The task is to find the biaxial strain in the (001) plane that brings the minimum direct gap of Al4N3F3 (C2) to 3.049 eV within 0.010 eV. I use PBEsol in VASP 6.6.1 for each run. The geometries come from a prior relaxation with PBE. Runs are only possible at -2, -1, 0, +1 and +2 %.

My first calculation is at 0 %, and the result is 2.984 eV. This is too low, and one run does not tell me which way to go, so I try +1 %. It gives 2.920 eV. From the last two points, a straight line gives roughly −1.0 %. The closest setting I can use is −1 %, and it gives 3.045 eV. The result lies within the tolerance, and I end the search.